The aim is to find the biaxial strain in the (0001) plane at which the in-plane stress of TiSiC2 (P3m1) reaches 4.723 GPa, within 0.600 GPa. This is determined by a series of PBE calculations in SIESTA. Calculations are available only at the following settings: -2, -1, +1 and +2 %.

The search begins at +1 %, where the result is 2.979 GPa.

So far the value is too low. It is known that more stretching needs more tensile stress. The search therefore moves to +2 %, and the result is 5.755 GPa. The settings +1 % and +2 % are neighbours, and the target of 4.723 GPa lies between their results, but neither result is within the tolerance. The closer of the two is +2 %, with 5.755 GPa. A linear interpolation between them reaches the target at about +1.6 %.